At what biaxial strain in the (001) plane does the density of MnPbO4 (Cmmm) reach 7.487 g/cm³, within 0.020 g/cm³? We answer this with calculations using MACE-MPA-0 in MACE. Only the following settings are available for runs: -3.6, -2.4, -1.2 and 0 %.

Starting at 0 %, we find 7.368 g/cm³. Our current result is too low. We know that stretching a crystal usually lowers its density, and this tells us to move to -2.4 %. There the value is 7.587 g/cm³.

A straight line through the last two runs reaches the target at about -1.3 %. The nearest available setting is -1.2 %, which gives 7.477 g/cm³. This result is close enough to the target of 7.487 g/cm³, and we stop here after three runs.